### The lattice parameter b of crystals of space group Fmm2 that contain sulfur: finding a suitable crystal

Our task is to find, among 9 crystals of space group Fmm2 that contain sulfur, a crystal whose lattice parameter b equals 7.739 Å within 0.050 Å. Calculations with r2SCAN in GPAW are carried out for one candidate at a time.

The table below gives the mean atomic mass of every candidate, which is known beforehand.

| candidate | mean atomic mass (u) |
|---|---|
| Au2HgSnTe2S2 | 129.07 |
| FeCu2SnS4 | 53.74 |
| ZnAg2GeSe2S2 | 71.98 |
| Cu2HgSnSe2S2 | 83.56 |
| Li2ZnGeSe2S2 | 46.74 |
| Ag3SBr | 87.11 |
| GaAgHg2Se2S2 | 100.10 |
| Ag2HgSnTe2S2 | 106.80 |
| K2HgSnTe2S2 | 89.60 |

For crystals of space group Fmm2 that contain sulfur, earlier results indicate that the lattice parameter b is mostly larger where the mean atomic mass is higher. The choice of candidate is guided accordingly.

The first candidate is K2HgSnTe2S2. Its lattice parameter b comes out as 9.093 Å. The result exceeds the target. We therefore turn to Li2ZnGeSe2S2, whose mean atomic mass is lower at 46.74 u, and obtain 7.748 Å. This meets the requirement, and the search is complete after two runs.